Among 10 crystals that contain phosphorus, we look for one whose density comes to 3.6 g/cm³, allowing 0.1 g/cm³ either way. We calculate the density with GFN1-xTB in tblite, one crystal at a time. The table below lists the mean atomic mass of each candidate, which is already known:

| candidate | mean atomic mass (u) |
|---|---|
| AlB3P2N2 (P-6m2) | 18.67 |
| Ga5As3P2 (R3m) | 63.53 |
| Al2In2As3P (R3m) | 67.42 |
| Al5InAsP5 (R3) | 39.96 |
| Al4InAs3P2 (R3m) | 50.95 |
| Ga3In4AsP6 (R3m) | 66.37 |
| AlGaInBP4 (Pm) | 43.28 |
| Al3As2P (Cmc2_1) | 43.63 |
| Al2B6AsP7 (P3m1) | 25.66 |
| In6SbAs3P2 (Cm) | 91.45 |

Earlier results for crystals that contain phosphorus show that those with a higher mean atomic mass mostly have a higher density as well. We can use this to guide our choice among the candidates.

To begin, we calculate Ga5As3P2 and obtain a density of 4.5 g/cm³. The result is above the target. Moving to a lower mean atomic mass leads to AlGaInBP4, whose mean atomic mass is 43.28 u. The calculation gives 3.6 g/cm³. This matches the target of 3.6 g/cm³, so this crystal is the one we were looking for. The search took two runs.